We want a crystal among 13 crystals that contain molybdenum whose mean nearest-neighbour distance is 2.585 Å to within 0.008 Å. Each candidate is calculated separately with PET-MAD-S 1.6+D3(BJ) in UPET.

The table lists the known mean atomic mass of every candidate.

```
candidate    structure  mean atomic mass (u)
Mo4TeSe4S3          Cm                    77
WMoTeS3           P3m1                    84
W3MoS4O4            Cm                    70
Mo4Te2Se3S3         Pm                    81
WMoSe2S2            Cm                    84
MoPBr           P6_3mc                    69
WMoTe2Se2         P3m1                   115
Mo4Te3Se5         P3m1                    97
Mo2TeSe2S       P2_1/m                    85
W3MoTe4Se4        Pmm2                   123
MoTeSe           P-3m1                   101
W3MoS8              Cm                    75
MoTeS           P6_3mc                    85
```

Among crystals that contain molybdenum, a higher mean atomic mass has mostly gone with a larger mean nearest-neighbour distance in earlier results, and the search uses this.

1. We begin with Mo4TeSe4S3. Its mean nearest-neighbour distance comes out as 2.472 Å.
2. The value is too low. Moving to a higher mean atomic mass, we take Mo4Te3Se5, whose mean atomic mass is 97 u, and obtain 2.580 Å.

This is the crystal the search was looking for. It took two runs.